This search covers 12 films that contain sulfur, and the aim is an ionisation energy of 6.047 eV within 0.070 eV. Candidates are calculated one by one with PBEsol in GPAW 26.7.0. Each candidate's mean nearest-neighbour distance, known from earlier calculations, appears in the following table.

| candidate | crystal structure | film | mean nearest-neighbour distance (Å) |
|---|---|---|---|
| Hg2SeS(11-20) | P3m1 | 8.5 Å | 2.5246 |
| ZrHfS4(010) | P2_1/m | 3.8 Å | 2.4010 |
| LiAlS2(11-20) | R3m | 7.5 Å | 2.2234 |
| RbLiS(100) | P4/nmm | 10.9 Å | 2.6892 |
| CdS(110) | zinc blende | 10.3 Å | 2.4770 |
| Mg2SeS(010) | Pmmn | 10.6 Å | 2.5966 |
| BiS2(001) | C2/m | 22.0 Å | 2.4392 |
| LiGaSeS(100) | Pmn2_1 | 5.8 Å | 2.3287 |
| AlTlSeS(11-20) | R3m | 7.3 Å | 2.5189 |
| Al3GaS6(010) | Cm | 5.4 Å | 2.2359 |
| ZnS(110) | zinc blende | 13.3 Å | 2.2870 |
| CrCdTeS(11-20) | P3m1 | 3.8 Å | 2.5291 |

The choice draws on earlier results for films that contain sulfur: those with a larger mean nearest-neighbour distance mostly show a lower ionisation energy.

The search opens with CrCdTeS(11-20), which gives 4.308 eV.

Too low. Next comes LiAlS2(11-20), whose mean nearest-neighbour distance is smaller, at 2.2234 Å, and its result is 6.114 eV.

Its value matches the target of 6.047 eV within the tolerance, so the search ends here.